## Search for a target formation energy among crystals of space group C2/m

To find which of 12 crystals of space group C2/m has a formation energy of -0.5958 eV/atom within 0.1000 eV/atom, candidates are calculated singly with WC in SIESTA.

The table lists the volume per atom of each candidate from earlier calculations.

| candidate | volume per atom (Å³) |
|---|---|
| Ba2LaVO6 | 14.96 |
| Y2ScAlO6 | 11.22 |
| Lu2ScAlO6 | 11.02 |
| Ta5Ag3 | 17.44 |
| Ti2Ta3C5 | 10.66 |
| Cd2Ag3BiO6 | 15.91 |
| SnPb2O6 | 12.75 |
| Ba2LaSbO6 | 16.18 |
| Mg3ZnF8 | 11.36 |
| SnPb5Se6 | 28.56 |
| TaAlO4 | 11.84 |
| SnPb5Te6 | 33.45 |

Among crystals of space group C2/m, a larger volume per atom has mostly gone with a higher formation energy in earlier results. The search uses this to pick the next candidate.

1. The first candidate is Ba2LaVO6, with a formation energy of -3.0560 eV/atom.
2. With the value too low, the next candidate is SnPb5Se6, with a larger volume per atom (28.56 Å³). It yields -0.5726 eV/atom.

The crystal matches the target of -0.5958 eV/atom. The search ends after two runs.